We look for the biaxial strain in its plane at which BiSbTe2Se (single layer) has a mean nearest-neighbour distance of 3.022 Å. A deviation of up to 0.003 Å is accepted. Each run is a PBE calculation with VASP. Runs can be done at -3, -1.5, 0, +1.5 and +3 % and nowhere else. Any answer has to come from one of these settings.

At 0 %, the first calculation gives 3.037 Å. The last result is too high. The relevant physics is that stretching a crystal usually moves its atoms apart. −1.5 % lies on the side this suggests. Its result is 3.023 Å. This value is close enough to the target of 3.022 Å. The search took two runs.